The question to be answered is which of 11 crystals of space group Cm that contain selenium has a band gap of 0.4 eV, within 0.1 eV. The band gap is calculated for one candidate at a time with PBE in GPAW. All structures used here had been relaxed beforehand, with r2SCAN. Values of mean atomic mass, already available for all candidates, are listed here.

| candidate | mean atomic mass (u) |
|---|---|
| Mg2ZnCdSe2S2 | 56.06 |
| Cd6TeSe5 | 99.74 |
| BiSbTe2Se | 132.98 |
| Zn5SeS4 | 53.41 |
| Hg5Te3Se2 | 154.37 |
| Hg4TeSeS2 | 134.13 |
| Mg3ZnSe3S | 50.91 |
| Cd5PbSe4S2 | 95.77 |
| Mg3Zn3Se5S | 58.00 |
| Mg3ZnSe4 | 56.77 |
| Hg7Te5SeS | 153.80 |

Among crystals of space group Cm that contain selenium, a higher mean atomic mass has mostly been found to go with a smaller band gap. The choice of candidates is guided accordingly.

1. A first calculation is made for Mg3ZnSe4, giving 2.1 eV.
2. A value above the target calls for a crystal with a higher mean atomic mass. The choice falls on Hg4TeSeS2 (134.13 u), which yields 0.0 eV.
3. This is too low, so a crystal with a lower mean atomic mass is taken next: Cd6TeSe5, whose mean atomic mass is 99.74 u. It gives 0.4 eV.

This crystal is therefore the one sought, and the search is ended.